# Target maximum zone-centre phonon frequency without LO shift in crystals of three elements

We calculate the maximum zone-centre phonon frequency without LO shift of 10 crystals of three elements one after the other with PBE in GPAW, until a value lies within 5 cm⁻¹ of 258 cm⁻¹.

Earlier calculations give the mean nearest-neighbour distance of each candidate, listed below.

```
candidate          mean nearest-neighbour distance (Å)
CaAgAs (P-62m)                                    2.85
AgAsS2 (R-3m)                                     2.65
CoRuSi2 (P4/mmm)                                  2.46
HgAl2Se4 (spinel)                                 2.61
Hg2TeSe (P-4m2)                                   2.77
Cu2PdPt (C2/m)                                    2.66
NaBiS2 (P4/mmm)                                   2.78
AlGaCo2 (P4/mmm)                                  2.49
In4As3P (P-43m)                                   2.63
MgHg2Te3 (I-4m2)                                  2.85
```

Among crystals of three elements, a larger mean nearest-neighbour distance has mostly gone with a lower maximum zone-centre phonon frequency without LO shift in earlier results, and the search uses this as a guide.

1. First, NaBiS2 is calculated. Its maximum zone-centre phonon frequency without LO shift is 252 cm⁻¹.
2. Below target, so the search moves to Hg2TeSe, with a smaller mean nearest-neighbour distance (2.77 Å), and obtains 137 cm⁻¹.
3. For Hg2TeSe, the rule of thumb fails: the result moved away from the target. The mean nearest-neighbour distance alone does not settle the matter, so the search goes on. Since the value is below the target, the next candidate has a smaller mean nearest-neighbour distance: HgAl2Se4 at 2.61 Å, giving 357 cm⁻¹.
4. The last two results, on a straight line, place the target near a mean nearest-neighbour distance of 2.68 Å. We take Cu2PdPt, the closest of the rest at 2.66 Å, and obtain 233 cm⁻¹.
5. A straight line through the last two results puts the target at a mean nearest-neighbour distance of about 2.65 Å. Of the remaining crystals, AgAsS2 comes nearest (2.65 Å) and gives 255 cm⁻¹.

This is the crystal the search was looking for.